Among 8 crystals of three elements, one is sought whose minimum direct gap equals 1.711 eV, to within 0.100 eV. Candidates are calculated one after another with G0W0@LDA, using ABINIT 10.8.3. The atomic positions and cell shapes were taken from earlier relaxations carried out with PBE+D3(BJ). For all candidates, the mean atomic mass is available beforehand and appears in the table that follows.

<table>
<tr><th>candidate</th><th>structure</th><th>mean atomic mass (u)</th></tr>
<tr><td>HfPI</td><td>P3m1</td><td>112.12</td></tr>
<tr><td>W2TeS3</td><td>P3m1</td><td>98.58</td></tr>
<tr><td>LiAlCl4</td><td>P-4m2</td><td>29.29</td></tr>
<tr><td>CaH2O2</td><td>P-3m1</td><td>14.82</td></tr>
<tr><td>MgHgCl4</td><td>P-4m2</td><td>61.12</td></tr>
<tr><td>SnSeS</td><td>P3m1</td><td>76.58</td></tr>
<tr><td>LiICl2</td><td>R-3m</td><td>51.19</td></tr>
<tr><td>ZrPtS4</td><td>P3m1</td><td>69.09</td></tr>
</table>

Prior results for crystals of three elements suggest that the minimum direct gap is mostly smaller where the mean atomic mass is higher, and the search makes use of this relation.

The initial candidate, LiICl2, gives a value of 4.143 eV. Because this value is above the target, the next calculation concerns W2TeS3, whose mean atomic mass is higher, at 98.58 u. It returns 1.530 eV. This result is too low, so a crystal with a lower mean atomic mass is taken next: ZrPtS4, whose mean atomic mass is 69.09 u. It gives 1.816 eV. A linear estimate from the last two results puts the target near a mean atomic mass of 79.92 u. Of the candidates still available, SnSeS, at 76.58 u, is closest, and its calculation yields 1.688 eV. Accordingly, this is the crystal sought, and no further candidates need to be examined.